Task: find the pressure at which AlGaIn2O6 (R3) has a density of 6.62 g/cm³, give or take 0.01 g/cm³. Each run uses SevenNet-0+D3(BJ) in SevenNet. Calculations can be run at 0, 2, 4, 6 and 8 GPa, and at no other setting.

We start at 0 GPa. The result is 6.36 g/cm³.
The current value is too low. It is known that pressure raises the density. This points towards 4 GPa, which gives 6.49 g/cm³.
A straight line through the last two runs reaches the target at about 8.0 GPa. The nearest setting available is 8 GPa. It gives 6.62 g/cm³.
This meets the target of 6.62 g/cm³. We stop here.

The runs above are summarised in the table that follows, in the order in which they were made.

| pressure (GPa) | density (g/cm³) |
|---|---|
| 0 | 6.36 |
| 4 | 6.49 |
| 8 | 6.62 |